The target is a density of 5.4 g/cm³ for GaAs (zinc blende), with a tolerance of 0.1 g/cm³. We vary the pressure and calculate each setting with GFN1-xTB in tblite 0.8.0. The choice is limited to 0, 1.5, 3 and 6 GPa. Runs at other settings are not possible.

The search begins at 0 GPa, with a result of 5.0 g/cm³. The result so far is too low, and pressure raises the density. On that basis the search continues with 1.5 GPa, which returns 5.1 g/cm³.

Following a straight line through the last two runs leads to roughly 6.0 GPa. The closest available setting, 6 GPa, yields 5.4 g/cm³. With 5.4 g/cm³ at 6 GPa, the target is met after three runs.